The lattice parameter b of Si4Sn3C (Pm) should reach 3.853 Å, within 0.002 Å. The pressure needed for this is found from r2SCAN calculations in VASP. Calculations are available only at the following settings: 0, 0.5, 1 and 2 GPa.

The first run, at 0 GPa, gives 3.869 Å. The result is too high, and because pressure usually shortens the lattice parameters, the next setting is 1 GPa. It yields 3.853 Å. The target of 3.853 Å is thus met within the tolerance, and the search stops here.